## Finding the share of Se replaced by Te at which GeSnSe2S2 (single layer) reaches a given formation energy

Search for the share of Se replaced by Te that brings the formation energy of GeSnSe2S2 (single layer) to -0.200 eV/atom, within 0.009 eV/atom, using PBE calculations in GPAW. Calculations are limited to the settings 0, 25, 50, 75 and 100 %.

The first calculation, at 50 %, comes out at -0.174 eV/atom. The value is too high, but a single run gives no direction. Tried 75 % next and got -0.146 eV/atom. From a linear estimate the target lies at about 27 %. The run at 25 %, as near as is available, gives -0.220 eV/atom. Search ended without a match. The target (-0.200 eV/atom) falls between the results for 25 % and 50 %, which are adjacent settings, yet both are outside tolerance. 25 % comes nearest with -0.220 eV/atom. Linear interpolation puts the target at roughly 36 %.